Search among crystals that contain nitrogen for a target effective electron mass

The aim of this search is an effective electron mass of 0.908 mₑ within 0.030 mₑ among 9 crystals that contain nitrogen. The effective electron mass of each candidate was calculated individually with PBE in SIESTA 5.4.2. All calculations used structures that had previously been relaxed with LDA. For reference, the candidates and their band gap, known from earlier calculations, are:

```
candidate         band gap (eV)
Si5PbN8 (Pm)               1.84
ScAl2GaN4 (P3m1)           2.92
YScInN3 (C2/m)             0.96
HfSi4GeN8 (Pm)             2.90
ScAl2InN4 (P3m1)           1.77
ScGaInN3 (C2/m)            1.51
Y3In5N8 (Cmm2)             1.23
ScAlInN3 (P3m1)            1.68
YSc3InN5 (Cm)              0.69
```

I picked the next candidate using a trend seen in earlier results for crystals that contain nitrogen, where those with a larger band gap mostly also have a larger effective electron mass.

For the first candidate, Si5PbN8, the calculation gives 0.619 mₑ.

Because this is too low, I picked HfSi4GeN8 next, with a larger band gap (2.90 eV). The calculation yields 0.893 mₑ.

This crystal is therefore the one I was looking for.